# Adjusting the pressure to set the lattice parameter c of Sr2Cl2O (Cmmm)

For Sr2Cl2O (Cmmm), the aim was to find the pressure at which the lattice parameter c came to 3.459 Å, to within 0.005 Å. This was done by calculations with PBE, using Quantum ESPRESSO. Calculations could be performed at 0, 1.5, 3 and 6 GPa, and at these settings alone.

Starting at 0 GPa, the calculation gave 3.490 Å. So far the result had been too high. It is known that pressure usually shortens the lattice parameters. The search therefore moved to 1.5 GPa, and this gave 3.459 Å. This result met the target of 3.459 Å within the tolerance, which ended the search after two runs.